On the biaxial strain in the (111) plane required for a given static permittivity of CaO (rock salt)

Which biaxial strain in the (111) plane brings the static permittivity of CaO (rock salt) to 14.7, within 0.1? Calculations with LDA in Quantum ESPRESSO 7.5 can answer this. No settings other than -1.6, -0.8, 0, +0.8 and +1.6 % can be used for the runs.

At +1.6 %, the calculation gives 15.8.

With the first run at the end of the available range giving a value that is too high, all remaining settings lie on one side of it. Of these, 0 % is tried next and gives 14.7. This meets the target within the tolerance. The search is complete after two runs.